**Searching crystals of space group R3m for a target longitudinal speed of sound**

Target: a longitudinal speed of sound of 5.589 km/s, tolerance 0.100 km/s, among 12 crystals of space group R3m. The calculations use PBEsol in SIESTA 5.4.2 and treat one candidate at a time.

The volume per atom of each candidate is known from earlier calculations and appears below.

```
candidate	volume per atom (Å³)
Al2AsP	22.0
ZnAlAsS	21.5
SnTe	31.7
ScInO3	12.9
MgZnSe2	24.8
InAlSb2	32.2
InCuTeS	26.0
NbAu3Te3Se	29.8
ScCdPS	24.8
GaBN2	8.7
NbCu3Te3Se	25.0
AlTlAsP	25.3
```

Earlier results for crystals of space group R3m show a trend: as the volume per atom grows, the longitudinal speed of sound mostly falls. This trend steers the choice of the next candidate.

The first candidate is ScInO3, with a longitudinal speed of sound of 6.693 km/s. Since the value is too high, we choose ZnAlAsS, whose volume per atom is larger at 21.5 Å³. Its result is 5.533 km/s. The result matches the target of 5.589 km/s within the tolerance. This is the crystal the search looks for.